**Finding the biaxial strain in the (001) plane that gives CuAu3 (Cu3Au type) a desired volume per atom**

To find out which biaxial strain in the (001) plane gives CuAu3 (Cu3Au type) a volume per atom of 16.542 Å³, within 0.006 Å³, we carry out a series of PBE calculations in VASP 6.6.1. Calculations are available only at the following settings: 0, +0.5, +1 and +1.5 %.

At +0.5 %, the first run gives 16.591 Å³. The value so far is too high. Since stretching a crystal usually gives it more volume, the next setting to try is 0 %, which gives 16.546 Å³. With that, the target is met within the tolerance, and the search ends.